Target lattice parameter c of HfRu (CsCl type): scan over share of Hf replaced by Al

This search looked for the share of Hf replaced by Al at which HfRu (CsCl type) had a lattice parameter c of 5.5590 Å, within 0.0200 Å. All runs used PBEsol in ABINIT 10.8.3. Runs could be carried out only at 0, 33.3, 66.7 and 100 %.

Starting at 100 %, the calculation returned 5.1582 Å. The first result, obtained at the end of the available range, was too low. Only one direction was left to search, and 33.3 % was tried next. It gave 5.3693 Å. Since the last step had not gone far enough, the next run was at 0 %. The result was 5.5575 Å. The value fell within the tolerance around the target of 5.5590 Å, which ended the search.